## A search over the biaxial strain in the (110) plane for a target volume per atom of Cu2ZnSnSe4 (I-42m)

For Cu2ZnSnSe4 (I-42m), the volume per atom depends on the biaxial strain in the (110) plane. The aim is a volume per atom of 23.759 Å³, within 0.060 Å³. We calculate it with HISS in the unnamed plane-wave code. Calculations are available only at the following settings: -2, -1, 0, +1 and +2 %.

The search starts at +1 %, which gives 23.410 Å³. The current value is too low. We recall that stretching a crystal usually gives it more volume. This points to +2 % as the next setting, and the calculation gives 23.722 Å³. This lies within the tolerance of the target, so the search ends.